### Finding the pressure that gives NaCl (rock salt) a chosen band gap

At which pressure does the band gap of NaCl (rock salt) reach 5.874 eV, within 0.040 eV? Calculations with PBEsol in FLEUR MaX-R8.1 answer this. Runs can be made at 0, 2, 4, 6 and 8 GPa only.

The search starts at 0 GPa. This gives 5.013 eV.
A result that is too low at an extreme setting leaves settings on one side only. The search therefore continued with 2 GPa. This run gave 5.272 eV.
By a linear estimate, the target lies at about 6.6 GPa. The run is made at 6 GPa, the nearest possible setting. It yields 5.690 eV.
The last two runs define a straight line. It meets the target at about 7.8 GPa. The next run is at 8 GPa, the nearest setting. The result is 5.868 eV.
The result lies within the tolerance. No further runs were needed.